Find the pressure at which LaYIn2O6 (P3m1) has a band gap of 1.70 eV, within 0.01 eV. The runs use PBEsol in Quantum ESPRESSO 7.5. We may compute the crystal at 0, 3, 6 and 9 GPa and at no other setting.

At 0 GPa, the first run gives 1.50 eV. Too low already at the end setting: this leaves only the settings on one side. Trying 3 GPa next gives 1.56 eV. Drawing a straight line through the last two points puts the target near 10.0 GPa. We run the nearest setting, 9 GPa, and get 1.69 eV. This lies within the tolerance, so the search ends after three runs.